Target: an effective electron mass of 0.18 mₑ within 0.01 mₑ. Candidates: 11 crystals that contain tin. Calculations: PBEsol+U, VASP 6.6.1, one at a time.

Band gap of the candidates, from earlier calculations:

| candidate | structure | band gap (eV) |
|---|---|---|
| SnSiO4 | F-43m | 2.97 |
| Ba2TiSnO6 | P4/mmm | 1.97 |
| TiSnPb2O6 | Fm-3m | 2.58 |
| ZnSnAsP | I2_12_12_1 | 0.51 |
| TiSnPb2O6 | I4mm | 2.44 |
| Mg3Sn2O5 | I4/mmm | 0.99 |
| TiSnPb2O6 | Pm | 2.17 |
| HfSi2SnO8 | Immm | 2.50 |
| GeSn3O8 | P2/m | 0.82 |
| Cd3SnSe2S2 | P3m1 | 0.85 |
| SnO2 | rutile | 0.86 |

Earlier results for crystals that contain tin show that those with a larger band gap mostly have a larger effective electron mass. This guides the choice among the candidates.

Run 1, ZnSnAsP: 0.04 mₑ. Too low, so a crystal with a larger band gap is next: Ba2TiSnO6, with band gap 1.97 eV. It gives 0.31 mₑ. A straight line through the last two results puts the target at a band gap of about 1.27 eV. Nearest among those left: Mg3Sn2O5 (0.99 eV), which gives 0.27 mₑ. Too high, so a crystal with a smaller band gap is next: Cd3SnSe2S2, with band gap 0.85 eV. It gives 0.21 mₑ. Above the target, so the choice moves to a smaller band gap. GeSn3O8 (0.82 eV) gives 0.18 mₑ. The target is 0.18 mₑ, and this crystal meets it. Total: five runs.